Na (bcc): change in volume per atom as a function of pressure

This entry seeks the pressure at which Na (bcc) has a change in volume per atom of -25.3 %. A deviation of 1.0 % is accepted. The runs use PET-OMAD-S in UPET 0.3.1. Only the settings 2, 4, 6 and 8 GPa are available for runs.

The first run, at 2 GPa, gives -16.4 %. The opening run used the extreme setting at one end. Its value lay above the target. The remaining candidates all lie on one side of it. Of these, 6 GPa comes next. It yields -31.8 %. A straight line through the last two runs reaches the target at about 4.3 GPa. The nearest available setting is 4 GPa. It gives -25.5 %. The tolerance is met. The search is complete after three runs.